Among 10 crystals of the NiAs type we look for a crystal whose Debye temperature is 270.56 K to within 10.00 K. Each candidate is calculated separately with PBEsol, using VASP. Values of mean nearest-neighbour distance, known from earlier calculations, are as follows for each candidate.

| candidate | mean nearest-neighbour distance (Å) |
|---|---|
| AlSb | 2.8510 |
| SiGe | 2.6046 |
| LaP | 3.0215 |
| PtSb | 2.7484 |
| AgPt | 2.7700 |
| AlN | 2.0381 |
| VAs | 2.4738 |
| TaAs | 2.6090 |
| HfC | 2.3495 |
| NbAs | 2.6286 |

For crystals of the NiAs type, earlier results suggest that a larger mean nearest-neighbour distance usually comes with a lower Debye temperature, so the choice follows that trend. The first candidate is NbAs. Its Debye temperature comes out as 448.87 K. The last value is too high. Choosing a larger mean nearest-neighbour distance leads to AlSb, with a mean nearest-neighbour distance of 2.8510 Å, which gives 234.33 K. From a linear estimate, the target corresponds to a mean nearest-neighbour distance of roughly 2.8134 Å. We therefore calculate AgPt, whose mean nearest-neighbour distance of 2.7700 Å is nearest to this, and obtain 266.76 K. Since this value is within the tolerance of the target, the crystal is the one sought, found after three runs.